Target Sommerfeld coefficient: candidates among crystals of space group I4mm

We search 8 crystals of space group I4mm for a Sommerfeld coefficient of 1.10 mJ/(K²·mol of atoms), allowing 0.03 mJ/(K²·mol of atoms). The Sommerfeld coefficient of each candidate is computed separately with PBEsol+DMFT in w2dynamics. Structures used here come from earlier relaxations with r2SCAN. DMFT describes the paramagnet at 600 K.

For each candidate, the quasiparticle mass enhancement is known from earlier calculations and is shown below.

\begin{tabular}{lr}
\hline
candidate & mass enhancement \\
\hline
SrRhGe3 & 1.03 \\
Nb2V2Si4As3P & 1.11 \\
Ta2V2Si4AsP3 & 1.10 \\
Ta2V2Si4As3P & 1.10 \\
Ca3HfMoO7 & 2.13 \\
SrNiGe3 & 1.08 \\
MnAlRe & 1.25 \\
Ti2V2Si4As3P & 1.14 \\
\hline
\end{tabular}

Earlier results for crystals of space group I4mm show that those with a larger quasiparticle mass enhancement mostly have a larger Sommerfeld coefficient. This guides the choice of candidates. We begin with Ta2V2Si4As3P, which gives 0.68 mJ/(K²·mol of atoms). This is too low, so the next candidate has a larger quasiparticle mass enhancement: MnAlRe, with 1.25. It gives 2.02 mJ/(K²·mol of atoms). From the last two results, a linear estimate points to a quasiparticle mass enhancement of roughly 1.15. Among those left, Ti2V2Si4As3P is closest with 1.14. It returns 1.01 mJ/(K²·mol of atoms). Status: no match found. The rule guiding the search, together with the results so far, puts the required quasiparticle mass enhancement between 1.14 and 1.25. None of the candidates not yet computed lies there. Closest result: Ti2V2Si4As3P, with 1.01 mJ/(K²·mol of atoms).